A crystal with a density of 5.8 g/cm³, within 0.1 g/cm³, was sought among 12 crystals of space group R-3 that contain oxygen. The density was calculated for one candidate after another with PBEsol in GPAW. Known values of the mean atomic mass for all candidates are listed below.

```
candidate  mean atomic mass (u)
CaMgC2O6                   18.4
TiHgB2O6                   36.6
TiMnO3                     30.2
ZnMoO3                     41.9
InAgGe2O6                  46.4
MnSnO3                     44.3
TiSn3O8                    44.3
Li6WO6                     24.7
NaNbO3                     32.8
Cd2SiGeO6                  42.2
BaZrB2O6                   34.6
TiFeO3                     30.3
```

Earlier results for crystals of space group R-3 that contain oxygen show that those with a higher mean atomic mass mostly have a higher density, and this was used to guide the choice of candidates. The first candidate taken was NaNbO3, and its density came out as 4.3 g/cm³. Too low a result was obtained, and the next candidate, ZnMoO3, was picked for its higher mean atomic mass of 41.9 u. Its result is 6.6 g/cm³. From a straight line through the last two results, a mean atomic mass of about 38.7 u would be needed. TiHgB2O6, with 36.6 u, is the closest of those left and gave 5.8 g/cm³. The tolerance is met, so this is the crystal that was being looked for.